We want to find the biaxial strain in the (001) plane at which Mg3ZnO4 (Pm-3m) has a density of 4.261 g/cm³, give or take 0.008 g/cm³. The runs use PBE in VASP. The settings available for a run are -1.6, -0.8, 0, +0.8 and +1.6 %, and nothing in between.

To begin, we calculate at 0 %. The result is 4.306 g/cm³.

So far the value is too high, and stretching a crystal usually lowers its density. That points to +0.8 % as the next setting, and it gives 4.265 g/cm³.

This is within the tolerance of the target, so the search stops here.